The question is which of 11 crystals of space group P3m1 has a lattice parameter a of 4.2910 Å, within 0.0400 Å. The lattice parameter a is calculated with PBE+D3 in CP2K 2026.2, one candidate at a time. The mean atomic masses of all candidates are known in advance. They are shown below.

| candidate | mean atomic mass (u) |
|---|---|
| Zn3HgSe4 | 89 |
| In2AsP | 84 |
| AlIn2Sb2As | 96 |
| AlGaBi2 | 129 |
| GeSeS | 61 |
| Ag2PbAsI | 125 |
| Cd2SeS | 84 |
| Al4TeSeS2 | 47 |
| GaIn2N3 | 57 |
| Si9Ge2C | 34 |
| Hg3TeSeS | 140 |

For crystals of space group P3m1, earlier data link mean atomic mass and lattice parameter a. A higher mean atomic mass mostly comes with a larger lattice parameter a. The search follows this link.

First, Al4TeSeS2 is calculated. It gives 3.7542 Å.

The value is too low. The next crystal, AlIn2Sb2As, has a higher mean atomic mass of 96 u. The result is 4.4692 Å.

The value is too high. The next crystal, In2AsP, has a lower mean atomic mass of 84 u. The result is 4.2653 Å.

This matches the target of 4.2910 Å within the tolerance. The search ends with this crystal.